This search covers 10 crystals that contain phosphorus. The goal is a density of 4.2 g/cm³ within 0.2 g/cm³, and we calculate candidates one at a time using optB88-vdW in SIESTA 5.4.2. Below is the mean atomic mass for all candidates, known before the search starts.

| candidate | structure | mean atomic mass (u) |
|---|---|---|
| NbP | I4_1md | 62 |
| Ga2AsP | P-4m2 | 61 |
| GaInP2 | R3m | 62 |
| NbRuP | half-Heusler | 75 |
| Zn2InPN4 | I-4 | 42 |
| Al4As3P | Amm2 | 45 |
| Mn2PBr | P3m1 | 55 |
| TaNbP2 | P-6m2 | 84 |
| GaBP2 | P-4m2 | 36 |
| MgGePN | P3m1 | 35 |

In earlier results for crystals that contain phosphorus, the ones whose mean atomic mass is higher mostly have a density that is higher, so the mean atomic mass is a useful guide here.

1. First up is Ga2AsP, with a density of 4.5 g/cm³.
2. The value lies above the target, and Mn2PBr, whose mean atomic mass of 55 u is lower, is tried next. The result is 4.2 g/cm³.

This crystal meets the requirement, which finishes the search after two runs.